# Finding the right biaxial strain in the (001) plane for a chosen volume per atom in ZrHf4W3C8 (Cm)

The question here is which biaxial strain in the (001) plane brings the volume per atom of ZrHf4W3C8 (Cm) to 11.62 Å³, within 0.04 Å³. We answer it with PBEsol calculations in VASP 6.6.1. Runs are possible at -2.4, -1.2, 0, +1.2 and +2.4 %, and at no other settings.

We start at 0 % and get 11.44 Å³. The value so far is too low. Since stretching a crystal usually gives it more volume, the next setting to try is +2.4 %, which gives 11.82 Å³. On a straight line through the last two points, the target sits at about +1.1 %. The closest setting available is +1.2 %, with a result of 11.63 Å³. That is close enough, and the search ends.